Out of 13 crystals that contain lanthanum, which one has a band gap of 3.871 eV, within 0.200 eV? We calculate band gap one candidate at a time with r2SCAN in the unnamed code.

Let's start from what we have: the volume per atom of every candidate, known from earlier calculations.

| candidate | structure | volume per atom (Å³) |
|---|---|---|
| BaLa2TiO6 | R32 | 17.828 |
| LaNiSi | I4_1md | 20.426 |
| LaVO4 | I4_1/a | 13.460 |
| LaMnAsO | P4/nmm | 19.232 |
| LaScPb | I4/mmm | 30.362 |
| La2ScAlO6 | R3 | 13.358 |
| La3MgO | Pm-3m | 26.910 |
| La2YAl3O9 | P-3m1 | 10.576 |
| LaGa2 | P6/mmm | 23.924 |
| LaZnSbO | P4/nmm | 21.456 |
| La3Ta2N3O4 | I-4m2 | 14.136 |
| BaLaZr2O6 | Fm-3m | 14.606 |
| LiLaNb2O7 | I-4m2 | 13.455 |

Here's a helpful pattern: among crystals that contain lanthanum, the volume per atom and the band gap tend to move in opposite directions. A larger volume per atom mostly means a smaller band gap. The first candidate is LaGa2, which gives 0.000 eV. Too low. Next is La2YAl3O9, whose volume per atom is smaller at 10.576 Å³, and it gives 3.772 eV. That matches the target of 3.871 eV within the tolerance, so this crystal is the one we wanted.